Our aim was to locate the strain along [0001] under uniaxial stress at which CdZnS2 (R3m) has a mean nearest-neighbour distance of 2.3814 Å, allowing a deviation of 0.0005 Å, and we did this through a series of r2SCAN calculations in VASP 6.6.1. Our runs are restricted to -2.4, -1.6, -0.8 and 0 %, which means any answer must come from among these points.

The search opened with a run at 0 %, which gave 2.3853 Å.
Since stretching a crystal usually moves its atoms apart, and the value found so far was too high, the search shifted to -0.8 %, where the result was 2.3812 Å.
This lies within the tolerance, so the search ended here after two runs.